This part looks for the share of Hf replaced by Ti that gives Hf (fcc) a mean nearest-neighbour distance of 2.962 Å, within 0.010 Å. All runs use PET-OMAD-S in UPET 0.3.1. The workflow supports runs at 0, 25, 50, 75 and 100 % and at no other settings.

The starting point is 100 %, with a result of 2.867 Å.

A first run at the outermost setting gave a value that was too low. The only way to go from there is toward the other end, so we tried 50 % next and got 2.962 Å.

With that, the result is within the tolerance and the search is done.